At which share of Zn replaced by Be does the heat capacity at 300 K of ZnS (zinc blende) reach 21.76 J/(K·mol of atoms), within 0.20 J/(K·mol of atoms)? We answer this with PBEsol calculations in VASP 6.6.1. Runs can be performed at 0, 25, 50, 75 and 100 %, but not at any intermediate setting.

Our first run is at 50 % and gives 20.62 J/(K·mol of atoms).

This is too low, and one run does not show which way to go, so we try 0 %, which gives 22.59 J/(K·mol of atoms).

The last two runs suggest, on a straight line, a setting of about 21 %. We use 25 % and get 21.63 J/(K·mol of atoms).

This is within the tolerance, so the search ends here after three runs.